At which pressure does the minimum direct gap of AlGaCu2O4 (P2/m) come to 1.470 eV, to within 0.010 eV? Calculations with PBE in Quantum ESPRESSO are used to find out. Calculations are available only at the following settings: 0, 2.5, 5, 7.5 and 10 GPa.

Run 1 at 2.5 GPa gives 1.359 eV. As the value is too low and one run gives no direction, a second calculation is performed at 7.5 GPa, with the result 1.473 eV. This is within the tolerance, and the search ends.